Among 8 crystals of space group P3_221, one with a mean nearest-neighbour distance of 2.6449 Å (tolerance 0.0400 Å) is sought. Each candidate is calculated in turn at the PET-MAD-S 1.6 level in UPET. The mean atomic mass of each candidate is already known and is listed below.

| candidate | mean atomic mass (u) |
|---|---|
| GeO2 | 34.88 |
| CO2 | 14.67 |
| CdSe | 95.69 |
| SnO2 | 50.24 |
| SiO2 | 20.03 |
| TiO2 | 26.62 |
| HgTe | 164.09 |
| Te | 127.60 |

Among crystals of space group P3_221, a higher mean atomic mass has mostly been found together with a larger mean nearest-neighbour distance in earlier results. This trend is used to select candidates.

The first candidate is HgTe. Its mean nearest-neighbour distance comes out as 2.6991 Å.

Since the value is above the target, Te is chosen next for its lower mean atomic mass of 127.60 u. It yields 2.8311 Å.

The result for Te moved away from the target, contrary to the rule of thumb, so the mean atomic mass is not the only factor. The search continues. Since the value is above the target, CdSe is chosen next for its lower mean atomic mass of 95.69 u. It yields 2.6666 Å.

The crystal therefore matches the target, and no further candidates are needed.